Calculations with PBE+D3(BJ) in GPAW are used to find a suitable biaxial strain in the (0001) plane for MoTeSe (P6_3mc). The target is a mean nearest-neighbour distance of 2.596 Å. The tolerance is 0.001 Å. Only the settings -1.6, -0.8, 0, +0.8 and +1.6 % are available for runs.

The first run is at 0 %. It gives 2.593 Å. The value so far is too low. Since stretching a crystal usually moves its atoms apart, the next setting is taken from the side this points to. That setting is +1.6 %. It gives 2.604 Å. Fitting a straight line to the last two runs gives an estimate of +0.44 %. The run is made at +0.8 %, the nearest available setting. The result is 2.598 Å. Between 0 % and +0.8 % there is no further setting to try. The target of 2.596 Å falls between their two results, but both miss the tolerance. The best available setting is +0.8 %, which gives 2.598 Å. A linear estimate puts the target at roughly +0.48 %.